The question addressed here is at which biaxial strain in the (0001) plane the mean nearest-neighbour distance of CoCuAg2 (P-6m2) reaches 2.7108 Å, within 0.0004 Å. It is answered by EAM calculations in LAMMPS 22 Jul 2025. Within the present scheme, calculations are possible exclusively at -0.5, 0, +0.5 and +1 %.

The search begins at 0 %, where the value is 2.7191 Å. As the result is too high and its dependence on the setting is not yet known, a second run follows at +0.5 %, which yields 2.7150 Å. A linear estimate from the last two runs gives about +1.01 %. Since +1 % is the nearest available setting, it is used next, yielding 2.7110 Å. The target, 2.7108 Å, is thus reached within the tolerance after three runs.

For reference, the runs described above are tabulated below in the sequence in which they were carried out.

```json
[
  {"strain (%)": 0, "mean nearest-neighbour distance (Å)": 2.7191},
  {"strain (%)": 0.5, "mean nearest-neighbour distance (Å)": 2.7150},
  {"strain (%)": 1, "mean nearest-neighbour distance (Å)": 2.7110}
]
```